## Tuning the volume per atom of TiO2 (I4_1/amd) through the biaxial strain in the (001) plane

To find the biaxial strain in the (001) plane at which TiO2 (I4_1/amd) attains a volume per atom of 11.590 Å³, within 0.007 Å³, we performed a series of PET-OMat-S calculations with UPET 0.3.1. Since runs are possible only at -3, -2, -1 and 0 %, the answer is restricted to these values.

An initial calculation at 0 % yields 11.722 Å³. It is known that stretching a crystal usually gives it more volume. As the current result was too high, this pointed to -1 % as the next setting, and the run there gave 11.665 Å³. The straight line defined by the last two results crosses the target at approximately -2.3 %, so the next run was made at -2 %, the nearest available setting. It yields 11.626 Å³. Drawing a straight line through the last two points suggests that the target is reached at roughly -2.9 %. At the nearest available setting, -3 %, the calculation yields 11.591 Å³. This value lies within the tolerance, so the search was complete after four runs.